**Setting the lattice parameter a of GaSb (zinc blende) by pressure**

For GaSb (zinc blende), we look for the pressure that brings the lattice parameter a to 6.07 Å, to within 0.01 Å, using CHGNet 0.3.0+D3(BJ) calculations in the chgnet package. For this, the options are 0, 0.5, 1 and 2 GPa, with nothing outside that list.

First up is 0 GPa, giving 6.10 Å. The current value is too high. It is known that pressure usually shortens the lattice parameters, so 1 GPa is the sensible next setting. It gives 6.04 Å. Drawing a straight line through the last two results puts the target near 0.50 GPa. We run the nearest available setting, 0.5 GPa, and get 6.07 Å. That is within tolerance of the target, so the search stops here after three runs.

Below is a summary of all runs, in the same order in which they were carried out.

```
pressure (GPa)  a (Å)
0                6.10
1                6.04
0.5              6.07
```